**Finding the share of Cd replaced by Zn that gives Cd4Te2SeS (Cm) a chosen lattice parameter b**

At what share of Cd replaced by Zn does the lattice parameter b of Cd4Te2SeS (Cm) reach 4.351 Å, within 0.010 Å? We answer this with calculations using Stillinger-Weber in LAMMPS. Only the following settings are available for runs: 0, 12.5, 50, 87.5 and 100 %.

The run at 50 % comes first and gives 4.235 Å. The first value lies below the target. To learn which way to move, we add a run at 12.5 %, giving 4.344 Å. That is within the tolerance, and the search is complete.